## AlAs (wurtzite): density against biaxial strain in the (10-10) plane

The density of AlAs (wurtzite) should come to 3.54 g/cm³, within 0.01 g/cm³. Runs with PET-OMat-S in UPET search for the biaxial strain in the (10-10) plane that gives it. The only available settings are 0, +1.2, +2.4 and +3.6 %.

The first run, at 0 %, gives 3.59 g/cm³. Because stretching a crystal usually lowers its density, a value that is too high points to +2.4 % as the next setting. It gives 3.47 g/cm³. A straight line through the two latest runs hits the target at about +1.0 %. At +1.2 %, the nearest available setting, the result is 3.53 g/cm³. The result is within tolerance, which ends the search after three runs.